## A target ionisation energy among films that contain tellurium

Here 13 films that contain tellurium are searched for an ionisation energy of 5.433 eV, within 0.040 eV, with one candidate at a time calculated by TPSS in VASP. Prior to the calculations, PBEsol was used to relax the crystal structures. Earlier calculations provide the band gap for every candidate, as collected in the following table.

```
candidate          crystal structure                    film  band gap (eV)
RbInTe2(101)                       –  8 Å, Rb at the surface          1.499
PbTe(001)                  rock salt                   9.7 Å          0.890
BiSbTe2Se(010)                    Cm                   4.3 Å          1.307
In2Te5(100)                     I4/m                  12.0 Å          1.101
CaPbTe2(11-20)                  R-3m                   9.0 Å          1.542
RbIn3Au2Te6(101)                   –  8 Å, Au at the surface          1.311
Cd3TeSe2(11-20)                 P3m1                   4.4 Å          2.102
Ge4SnTe4Se(11-20)                R3m                   8.4 Å          0.600
Ge2TeS(010)                       Cm                  11.9 Å          0.751
HgCdTe2(100)                  Pmn2_1                   9.2 Å          1.367
GeSnTeSe(110)                   P4mm                  11.8 Å          0.647
In2TeS(110)                   Pmn2_1                   7.8 Å          0.867
Sr2Li2TeC(100)                Pmn2_1                   8.2 Å          0.336
```

Among films that contain tellurium, a larger band gap has mostly gone with a higher ionisation energy in earlier results, and this guides the search.

The search starts with Ge4SnTe4Se(11-20), which gives 4.603 eV. That is too low, so a crystal with a larger band gap comes next: In2Te5(100), whose band gap is 1.101 eV. It gives 5.424 eV. The crystal thus meets the target within the tolerance, and the search ended.